**Selection of a crystal with a target band gap from crystals of three elements**

Among 9 crystals of three elements, the one with a band gap of 2.9 eV, within 0.2 eV, is sought. The band gap is calculated with mBJ in VASP for one candidate at a time. The crystal structures used here had been relaxed beforehand with LDA. Before the search, the mean atomic mass of each candidate is already available, as shown in the following table.

```json
[
  {"candidate": "TaNbO5", "structure": "Pm", "mean atomic mass (u)": 50.55},
  {"candidate": "MgZn2S3", "structure": "P3m1", "mean atomic mass (u)": 41.87},
  {"candidate": "AlGaO3", "structure": "R3c", "mean atomic mass (u)": 28.94},
  {"candidate": "Si2SnO6", "structure": "C222", "mean atomic mass (u)": 30.10},
  {"candidate": "GaIn3N4", "structure": "Cm", "mean atomic mass (u)": 58.78},
  {"candidate": "Li2HfO3", "structure": "C2/m", "mean atomic mass (u)": 40.06},
  {"candidate": "ZrWO5", "structure": "Cc", "mean atomic mass (u)": 50.72},
  {"candidate": "Al5InN6", "structure": "P-3m1", "mean atomic mass (u)": 27.81},
  {"candidate": "WMo2Sn6", "structure": "C222", "mean atomic mass (u)": 120.89}
]
```

Earlier results for crystals of three elements show that those with a higher mean atomic mass mostly have a smaller band gap. This is used to guide the choice of candidates.

1. As the first candidate, GaIn3N4 is calculated, and its band gap comes out as 1.2 eV.
2. A lower mean atomic mass is sought in the next candidate because the last result lies below the target. This leads to Si2SnO6, with 30.10 u, which gives 5.9 eV.
3. A linear estimate from the last two results places the target near a mean atomic mass of 48.41 u. The closest remaining candidate is TaNbO5, at 50.55 u, which yields 2.9 eV.

With this result inside the tolerance, the crystal is identified as the one sought, after three runs.